# Screening crystals that contain copper by Fermi velocity

Among 10 crystals that contain copper, find one with a Fermi velocity of 5.4 ×10⁵ m/s to within 0.3 ×10⁵ m/s. Each candidate needs its own rSCAN calculation in VASP. Structural relaxation was done first, with PBE, not with the method used for the values here.

The table below gives the known mean atomic mass of each candidate.

\begin{tabular}{lrr}
\hline
candidate & structure & mean atomic mass (u) \\
\hline
InCu & P4/mmm & 89.18 \\
NiCuRh & I4mm & 75.05 \\
GaCuO2 & P3m1 & 41.32 \\
CuAuPtSn & F-43m & 143.58 \\
InCuPtSn & F-43m & 123.04 \\
CuAgPtSn & F-43m & 121.30 \\
CoCu & R-3m & 61.24 \\
CuPdPtSn & F-43m & 120.94 \\
CaCuSO & Pmmm & 37.92 \\
CoCu3 & P-6m2 & 62.39 \\
\hline
\end{tabular}

We use a rule from earlier results for crystals that contain copper. A higher mean atomic mass usually comes with a higher Fermi velocity. This guides the choice.

The first candidate is CuAgPtSn. Its Fermi velocity comes out at 10.3 ×10⁵ m/s.

That is too high. So we pick a crystal with a lower mean atomic mass: CoCu3, whose mean atomic mass is 62.39 u. It gives 5.5 ×10⁵ m/s.

That matches 5.4 ×10⁵ m/s. The search ends after two runs.